# Finding a given maximum atomic spin moment among crystals of space group Pmm2 that contain platinum

Search among 12 crystals of space group Pmm2 that contain platinum for a maximum atomic spin moment of 2.88 μB (tolerance 0.03 μB). Each candidate run separately, PBEsol in VASP.

Mean nearest-neighbour distance for each candidate, from earlier calculations:

```
candidate    mean nearest-neighbour distance (Å)
Fe5Ni4AgPt2                               2.5486
MnFeCo2Pt4                                2.5822
CrFeAuPt                                  2.6017
Fe3Co4Pd4Pt                               2.5823
MnNi2Pt                                   2.5238
Mn2FeCu4Pt                                2.5591
Fe2CoNi4Pt                                2.4682
MnCoPt6                                   2.6893
Ni6PdPt                                   2.4869
Fe3CoNi5Pt3                               2.5540
MnFeNi3Pt3                                2.5738
MnCo2Ni4Pt                                2.4785
```

Previous results for crystals of space group Pmm2 that contain platinum: larger mean nearest-neighbour distance, mostly larger maximum atomic spin moment. Used to order the candidates.

1. Start with Ni6PdPt: 0.71 μB.
2. Below target, so larger mean nearest-neighbour distance next: MnCoPt6, mean nearest-neighbour distance 2.6893 Å, gives 3.56 μB.
3. Too high, so the search moves to a smaller mean nearest-neighbour distance. CrFeAuPt, with 2.6017 Å, gives 2.88 μB.

CrFeAuPt reaches 2.88 μB, which meets the target. Three runs in total.